For Sc4InN5 (C2/m), the mean nearest-neighbour distance should come to 2.16 Å, within 0.01 Å, and the task is to find the thickness of a film with (100) faces that does this. Calculations are made with MACE-MPA-0+D3(BJ) in MACE. For reference, the settings that can be run are 4.6, 9.2, 13.8 and 18.4 Å. Values in between cannot be computed directly.

I start at 13.8 Å, which gives 2.14 Å. Too low so far. Since a single run gives no direction, a second one follows at 4.6 Å, with 2.02 Å. Wrong direction. The run at 18.4 Å, on the other side, gives 2.16 Å. With this result inside the tolerance, the search is complete after three runs.